## Locating a target band gap within a set of crystals that contain silicon

Among 14 crystals that contain silicon, we searched for one with a band gap of 2.149 eV, within 0.200 eV, calculating one candidate at a time with CP2K 2026.2 at the PBE+D3(BJ) level. The crystal structures used in these calculations had previously been relaxed at the PBE level. The following table lists the mean atomic mass, already known, for each of the candidates.

| candidate | structure | mean atomic mass (u) |
|---|---|---|
| Si2GeN4 | spinel | 26 |
| SrCa2MgSi2 | Pmn2_1 | 41 |
| LiAlSi2O6 | C2/c | 19 |
| SnSiO4 | P2_1 | 35 |
| Si5GeN8 | I-4 | 23 |
| SiGe2Pb3C6 | P31m | 72 |
| CaAl2SiPb | P3m1 | 66 |
| SiGe3O8 | P2/m | 31 |
| Si3GeN4O2 | P1 | 24 |
| Cs3La3Si2I4 | Cc | 115 |
| BaCaAl4Si2Pb2 | P3m1 | 76 |
| SiPbC2 | P3m1 | 65 |
| Si3Ge3N8 | Imm2 | 30 |
| Si2Ge5C3 | R3m | 46 |

Earlier results for crystals that contain silicon show that those with a higher mean atomic mass mostly have a smaller band gap. This guides the choice among the candidates. We began with SiPbC2, whose band gap comes out as 0.497 eV. With the result below the target, we turned to SrCa2MgSi2, whose mean atomic mass of 41 u is lower, and found 0.000 eV. For SrCa2MgSi2, the result moved away from the target rather than toward it, indicating that more than the mean atomic mass is at play. Being too low, this led us to a candidate with a lower mean atomic mass, namely LiAlSi2O6 (19 u), for which the calculation gives 5.363 eV. On a linear estimate from the two most recent results, the target corresponds to a mean atomic mass near 32 u. The closest remaining candidate is SiGe3O8, at 31 u. Its result is 1.815 eV. On a linear estimate, the target should be met at a mean atomic mass near 30 u. Si3Ge3N8, with a mean atomic mass of 30 u, is the nearest of the remaining crystals and gives 2.053 eV. With this result, the search has found the crystal it was looking for, after five runs.